A screen of crystals of three elements for a chosen band gap

Using the unnamed code with PBE0, we calculate the band gap of 13 crystals of three elements one at a time, until one reaches 6.219 eV within 0.200 eV. Below, each candidate is listed with its volume per atom from earlier calculations.

<table>
<tr><th>candidate</th><th>structure</th><th>volume per atom (Å³)</th></tr>
<tr><td>CaGeO3</td><td>R-3</td><td>11.554</td></tr>
<tr><td>ZnGeSb2</td><td>I-42d</td><td>28.556</td></tr>
<tr><td>CuBSe2</td><td>I-42d</td><td>16.956</td></tr>
<tr><td>Ga2In5As7</td><td>R3m</td><td>26.799</td></tr>
<tr><td>AlGa3P4</td><td>R3m</td><td>20.389</td></tr>
<tr><td>GaCuSe2</td><td>I-42d</td><td>22.117</td></tr>
<tr><td>TiNiGe</td><td>half-Heusler</td><td>14.644</td></tr>
<tr><td>CaTiO3</td><td>R-3</td><td>12.050</td></tr>
<tr><td>Ga3AlAs4</td><td>R3m</td><td>22.883</td></tr>
<tr><td>Hf3TiO8</td><td>Immm</td><td>11.999</td></tr>
<tr><td>InCuSe2</td><td>I-42d</td><td>24.816</td></tr>
<tr><td>Ga2In5P7</td><td>R3m</td><td>24.098</td></tr>
<tr><td>CaSnO3</td><td>R-3</td><td>13.340</td></tr>
</table>

Among crystals of three elements, a larger volume per atom has mostly gone with a smaller band gap in earlier results, and the search uses this as a guide.

We start with Ga2In5As7, which gives 0.954 eV. With the result too low, we turn to CaGeO3, which has a smaller volume per atom (11.554 Å³). Result: 6.572 eV. The linear estimate from the last two results is a volume per atom of about 12.512 Å³. CaTiO3, with 12.050 Å³, is nearest among those left and gives 6.255 eV. With this result, the crystal that was looked for is found after three runs.